# Searching crystals of space group Cm for a target bulk modulus

There are 10 crystals of space group Cm to choose from. We want one with a bulk modulus of 144 GPa, give or take 5 GPa. We calculate one candidate at a time with MACE-MPA-0+D3(BJ) in MACE.

The table below lists the formation energy of each candidate. These values come from earlier calculations.

| candidate | formation energy (eV/atom) |
|---|---|
| ScAlO3 | −3.382 |
| Ti4SN4O | −1.550 |
| YSc4In2N7 | −1.414 |
| AlGa2InS6 | −0.831 |
| Al2GaIn2As5 | −0.290 |
| Sc2SiSnO7 | −2.985 |
| Sc3AlO6 | −3.538 |
| Sc2TaNbO8 | −3.280 |
| Hf2Sn2Se7S | −0.920 |
| Ga5InAs5P | −0.295 |

Earlier results for crystals of space group Cm show a trend. Those with a higher formation energy mostly have a lower bulk modulus. I used this to choose the next candidate.

The first candidate is ScAlO3. Its bulk modulus comes out as 135 GPa. This is too low. So we pick a crystal with a lower formation energy: Sc3AlO6, with −3.538 eV/atom. It gives 142 GPa. This result is within the tolerance, so the search is over. This is the crystal we wanted.